At what pressure does the volume per atom of VInSnC (P3m1) reach 18.82 Å³, within 0.03 Å³? To be settled by PBEsol calculations in SIESTA 5.4.2. Possible settings for the runs: 0, 0.5, 1, 1.5 and 2 GPa only.

Run 1, at 0 GPa, gives 19.43 Å³.

The result is too high, and pressure lowers the volume per atom. Moved to 1 GPa accordingly, which gives 19.11 Å³.

A straight line through the last two runs reaches the target at about 1.91 GPa. Nearest available setting is 2 GPa, which gives 18.82 Å³.

That meets the target of 18.82 Å³ within tolerance. No further runs needed.